Out of 12 crystals that contain gallium, which has a minimum direct gap of 1.172 eV, within 0.100 eV? I computed candidates one after another with r2SCAN+rVV10 in VASP 6.6.1. Each candidate's mean nearest-neighbour distance, from earlier calculations:

| candidate | structure | mean nearest-neighbour distance (Å) |
|---|---|---|
| GaBN2 | P3m1 | 1.6903 |
| Ga3AsP2 | P3m1 | 2.3669 |
| Ga2In2AsP3 | Pm | 2.4274 |
| GaBN2 | P-62m | 1.5594 |
| Al2GaAs3 | P3m1 | 2.4502 |
| GaAlN2 | P3m1 | 1.9028 |
| GaIn3As4 | P-43m | 2.5343 |
| GaSbTeSe2 | R3m | 2.7580 |
| Y6ScGaN8 | P2/m | 2.3502 |
| YGaInN3 | Imm2 | 2.2082 |
| GaBP2 | P-4m2 | 2.1089 |
| Ga2SbP | P-4m2 | 2.4581 |

Going by past results for crystals that contain gallium, those with a larger mean nearest-neighbour distance mostly show a smaller minimum direct gap, and the candidate is chosen accordingly.

1. Starting with GaAlN2: 3.377 eV.
2. Too high. A larger mean nearest-neighbour distance should help, so GaSbTeSe2 (2.7580 Å) comes next and yields 0.670 eV.
3. A linear estimate from the last two points gives a mean nearest-neighbour distance of about 2.5994 Å. GaIn3As4 (2.5343 Å) is nearest and gives 0.247 eV.
4. The result of GaIn3As4 moved away from the target, so the mean nearest-neighbour distance is only part of the picture. As the value fell short of the target, YGaInN3, whose mean nearest-neighbour distance is smaller at 2.2082 Å, was calculated next and gave 1.186 eV.

It matches 1.172 eV, which ends the search after four runs.